### Searching crystals of two elements for a target band gap

To find a band gap of 3.58 eV within 0.20 eV among 15 crystals of two elements, the candidates are calculated one by one with TPSS in Quantum ESPRESSO 7.5. The structures were taken from an earlier relaxation with PBEsol. The candidates and their known mean atomic mass are listed in the table below.

```
candidate,structure,mean atomic mass (u)
CoSi,zinc blende,43.51
Al2O3,R-3,20.39
Ni2Pd,P-3m1,74.60
KC,I4_1/acd,25.55
KC,Immm,25.55
BeO,rock salt,12.51
BaO,rock salt,76.66
CsBr,CsCl type,106.41
TiH2,I4/mmm,16.63
FePt,P4/mmm,125.46
W3Mo2,Fmmm,148.68
K2O,antifluorite,31.40
NiRu3,Immm,90.48
RuO2,rutile,44.36
Sc2O3,R-3c,27.58
```

Among crystals of two elements, a higher mean atomic mass mostly goes with a smaller value of band gap, according to earlier results. The search makes use of this.

The search starts with FePt, whose band gap comes out as 0.00 eV. Too low a value calls for a lower mean atomic mass, so Ni2Pd (74.60 u) follows. It gives 0.00 eV. The result lies below the target. The search therefore moves to Al2O3, whose mean atomic mass is lower at 20.39 u, and obtains 6.25 eV. A linear estimate from the last two results puts the target near a mean atomic mass of 43.55 u. The nearest remaining candidate is CoSi (43.51 u), which yields 0.00 eV. The last two results, joined by a straight line, point to a mean atomic mass of about 30.27 u. K2O, with 31.40 u, is the closest remaining candidate and gives 2.25 eV. To raise the value, the next candidate is KC (I4_1/acd), with a lower mean atomic mass of 25.55 u. Its result is 3.70 eV. This is the crystal that was looked for, and the search ends.